**Finding the biaxial strain in the (001) plane at which SrLi3AlTe4 (P-43m) reaches a target in-plane stress**

We wanted to find the biaxial strain in the (001) plane at which the in-plane stress of SrLi3AlTe4 (P-43m) came to 0.9 GPa, within 0.1 GPa, and answered this with PBE calculations in VASP. Calculations were limited to the settings -2, -1, +1 and +2 %.

A first run was made at −2 %. It gave −1.0 GPa. The result so far was too low. Since more stretching needs more tensile stress, the next run used +1 %, which gave 0.5 GPa. Drawing a straight line through the last two results, we estimated the target at about +1.8 %. We ran at +2 %, the nearest available setting, and obtained 0.9 GPa. This was within the tolerance of the target, and the search ended after three runs.